Adjusting the pressure until Nb (bcc) has the required Fermi velocity

I looked for the pressure at which the Fermi velocity of Nb (bcc) hits 6.02 ×10⁵ m/s (tolerance 0.02 ×10⁵ m/s), using r2SCAN in VASP. Runs are only available at 0, 5, 10 and 15 GPa.

Starting at 15 GPa: 6.29 ×10⁵ m/s. The value from the first run, at the edge of the available settings, is too high. That leaves one direction only, and 5 GPa gives 6.03 ×10⁵ m/s. Close enough to 6.02 ×10⁵ m/s, so that ends the search after two runs.